This section seeks, among 10 crystals of space group R3m that contain sulfur, a crystal whose band gap equals 2.7 eV to within 0.1 eV, with each candidate calculated in turn using PBE as implemented in Elk 10.4.9. The crystal structures used in these calculations had previously been relaxed with PBEsol. Each candidate's mean atomic mass is available beforehand and is given in the following table.

```
candidate  mean atomic mass (u)
GeSnSeS                   75.59
CdHgSeS                  106.01
Cd2SeS                    83.96
GeS                       52.34
Hg2SeS                   128.05
Zn3CdSeS3                 60.46
Mg2SeS                    39.91
Zn2SeS                    60.45
Na2Li2SeS                 28.48
Ga2CS                     45.88
```

Previous results for crystals of space group R3m that contain sulfur suggest an opposing trend: where the mean atomic mass is higher, the band gap is mostly smaller, and the search draws on this.

Starting with Zn2SeS, the calculation gives a band gap of 1.5 eV.

Because the value is below the target, Na2Li2SeS is tried next, since its mean atomic mass of 28.48 u is lower. It returns 2.7 eV.

The search therefore ends with this crystal, which matches the target of 2.7 eV after two runs.